Task: among 13 films with (010) faces that contain nitrogen, find one with an ionisation energy of 3.037 eV to within 0.100 eV. Candidates are calculated one after another with r2SCAN in VASP 6.6.1. The crystal structures were relaxed beforehand with PBEsol.

Below is the band gap per candidate, as found in earlier calculations.

| candidate | crystal structure | film | band gap (eV) |
|---|---|---|---|
| CdGeN2(010) | – | 14 Å, Cd at the surface | 1.373 |
| Si2N2O(010) | Cmc2_1 | 8.3 Å | 3.529 |
| ZnCd3Ge4N8(010) | – | 14 Å, Zn at the surface | 1.393 |
| Ge2SiN4(010) | P2_1/m | 7.6 Å | 1.370 |
| MgCd3Ge4N8(010) | – | 14 Å, Mg at the surface | 1.477 |
| Al5InN6(010) | C2/m | 13.3 Å | 0.697 |
| Sc2GaN3(010) | Immm | 8.9 Å | 1.335 |
| YAl2InN4(010) | – | 12 Å, Y at the surface | 1.172 |
| Al3InN4(010) | Cm | 8.0 Å | 2.045 |
| Y2AlGaN4(010) | Cm | 3.5 Å | 2.059 |
| B2AsN(010) | C2/m | 5.3 Å | 0.271 |
| Zr3Si3Br2N6F4(010) | – | 7 Å, Br at the surface | 3.184 |
| NbNO(010) | P2_1/c | 10.0 Å | 1.083 |

In earlier results for films with (010) faces that contain nitrogen, those with a larger band gap mostly showed a higher ionisation energy. So we lean on the band gap when choosing.

1. The first run is Si2N2O(010), giving 6.813 eV.
2. Since the value exceeds the target, the next candidate is NbNO(010), whose band gap is smaller at 1.083 eV. Its result is 3.108 eV.

This is the crystal we were looking for, found after two runs.